The goal is a band gap of 1.736 eV for H11C16N3 (P-1), within 0.010 eV. We vary the pressure and calculate with r2SCAN+D3(BJ) in the unnamed code. Calculations are available only at 0, 1, 2 and 3 GPa.

At 1 GPa, the result is 1.820 eV. The result is too high. To find the direction, we run at 3 GPa and obtain 1.664 eV. A straight line through the last two runs reaches the target at about 2.1 GPa. The nearest available setting is 2 GPa. It gives 1.733 eV. The target is reached within the tolerance. In total, three runs were made.

The runs are summarized below in the order performed.

<table>
<tr><th>pressure (GPa)</th><th>band gap (eV)</th></tr>
<tr><td>1</td><td>1.820</td></tr>
<tr><td>3</td><td>1.664</td></tr>
<tr><td>2</td><td>1.733</td></tr>
</table>